A band gap of 3.3 eV, to within 0.1 eV, is sought among 11 crystals that contain silicon. One candidate at a time is calculated with HSEsol in VASP 6.6.1. The geometries used here had been relaxed with PBE. Each candidate is listed with its mean atomic mass, which is known beforehand.

| candidate | structure | mean atomic mass (u) |
|---|---|---|
| Li4SiGeS6 | Cm | 27 |
| HfSiGeSnO8 | Imm2 | 44 |
| Si3Ge4Sn | P-43m | 62 |
| Si5Ge | Pmma | 36 |
| SiGeO4 | P6_3 | 27 |
| Li4SiGeSe6 | Cm | 50 |
| Li4SiGeTe6 | Cm | 75 |
| W2MoSi4Ge2 | C2 | 80 |
| Hf2Si4SnPbO16 | Imm2 | 44 |
| Si5Ge | P3m1 | 36 |
| TiPtSi | half-Heusler | 90 |

The choice is guided by earlier results for crystals that contain silicon, in which the band gap is mostly smaller where the mean atomic mass is higher.

1. The search is begun with W2MoSi4Ge2, for which 0.3 eV is obtained.
2. As the value lies below the target, HfSiGeSnO8 is selected, having a lower mean atomic mass of 44 u. It gives 3.4 eV.

This crystal is accordingly taken as the one that was looked for, and no further crystals are examined.